### A search among crystals that contain tin for a wanted value of longitudinal speed of sound

Among 10 crystals that contain tin, I looked for one with a longitudinal speed of sound of 6.295 km/s (within 0.200 km/s), calculating candidates one by one with PET-OMAD-S in UPET.

Earlier calculations provide the mean nearest-neighbour distance for every candidate, as shown in the following table.

\begin{tabular}{lr}
\hline
candidate & mean nearest-neighbour distance (Å) \\
\hline
ZnGa2SnN4 (Pm) & 1.9616 \\
Cu2AgSn (Pmn2\_1) & 2.6991 \\
GeSnO4 (I4\_1md) & 1.9125 \\
Li4Cd2GeSnS8 (Pm) & 2.3545 \\
Si4GeSn2PbC4 (Cm) & 2.0605 \\
KSnBi (P6\_3mc) & 3.1799 \\
Si2GeSn3 (I-4m2) & 2.5616 \\
LiCdSn (P6\_3/mmc) & 2.9335 \\
LiGaSnS4 (I-4) & 2.3228 \\
RbSnI3 (cubic perovskite) & 3.3076 \\
\hline
\end{tabular}

For crystals that contain tin, previous results indicate that the mean nearest-neighbour distance and the longitudinal speed of sound tend to move in opposite directions: where the mean nearest-neighbour distance is larger, the longitudinal speed of sound is mostly lower. This informs the order of candidates.

The calculation for Si4GeSn2PbC4, the first candidate, gives 4.162 km/s. Too low, so GeSnO4 was next, as its mean nearest-neighbour distance of 1.9125 Å is smaller. The result was 7.017 km/s. A linear estimate from the last two points places the target near a mean nearest-neighbour distance of 1.9499 Å. The closest remaining candidate is ZnGa2SnN4, at 1.9616 Å, which yielded 6.435 km/s. This crystal is accordingly the one that was being looked for, and no further candidates need to be examined.